Among 12 crystals that contain gallium, one with a minimum direct gap of 1.78 eV, within 0.07 eV, is sought. The minimum direct gap is calculated for one candidate after another with MS2 in GPAW 26.7.0.

For each candidate, the mean nearest-neighbour distance from earlier calculations is shown in the table.

```json
[
  {"candidate": "Be2GaN2Cl", "structure": "P-6m2", "mean nearest-neighbour distance (Å)": 1.905},
  {"candidate": "GaAlSb2", "structure": "P3m1", "mean nearest-neighbour distance (Å)": 2.653},
  {"candidate": "GaCuO2", "structure": "P6_3/mmc", "mean nearest-neighbour distance (Å)": 1.896},
  {"candidate": "Ga3As2P", "structure": "P3m1", "mean nearest-neighbour distance (Å)": 2.419},
  {"candidate": "GaP", "structure": "R-3m", "mean nearest-neighbour distance (Å)": 2.297},
  {"candidate": "AlGaAg2Se4", "structure": "I-4", "mean nearest-neighbour distance (Å)": 2.463},
  {"candidate": "Al2GaAs3", "structure": "P3m1", "mean nearest-neighbour distance (Å)": 2.460},
  {"candidate": "AlGa2P3", "structure": "I-4m2", "mean nearest-neighbour distance (Å)": 2.372},
  {"candidate": "GaN", "structure": "zinc blende", "mean nearest-neighbour distance (Å)": 1.974},
  {"candidate": "Al2GaAsP2", "structure": "P3m1", "mean nearest-neighbour distance (Å)": 2.390},
  {"candidate": "GaBN2", "structure": "P3m1", "mean nearest-neighbour distance (Å)": 1.656},
  {"candidate": "GaSb", "structure": "zinc blende", "mean nearest-neighbour distance (Å)": 2.646}
]
```

The choice is guided by earlier results for crystals that contain gallium, in which those with a larger mean nearest-neighbour distance mostly have a smaller minimum direct gap.

As the first candidate, AlGa2P3 is calculated, and its minimum direct gap comes out as 2.20 eV.

The result exceeds the target, and a candidate with a larger mean nearest-neighbour distance is therefore chosen, namely GaSb (2.646 Å). It yields 0.42 eV.

A straight line through the last two results places the target at a mean nearest-neighbour distance of about 2.437 Å. Of the remaining candidates, Ga3As2P comes nearest (2.419 Å) and gives 1.21 eV.

The result falls short of the target, and a candidate with a smaller mean nearest-neighbour distance is therefore chosen, namely Al2GaAsP2 (2.390 Å). It yields 2.11 eV.

From the results so far and the rule that guided the search, the wanted crystal is expected to have a mean nearest-neighbour distance between 2.390 Å and 2.419 Å. No untried candidate falls in this range, so the search is ended here. The closest result was obtained for Al2GaAsP2, with 2.11 eV.